The minimum optical phonon frequency of TiSiC2 (P3m1) is to reach 218.55 cm⁻¹, within 1.00 cm⁻¹, by choice of the biaxial strain in the (0001) plane. Runs use LDA in GPAW. Calculations can be run at -2, -1, 0, +1 and +2 % only.

At 0 % the result is 205.84 cm⁻¹. The result lies below the target, and a single run gives no direction. The run at +1 % gives 212.93 cm⁻¹. A straight line through the last two runs reaches the target at about +1.8 %. The nearest available setting, +2 %, gives 218.87 cm⁻¹. This is within the tolerance. The search is complete after three runs.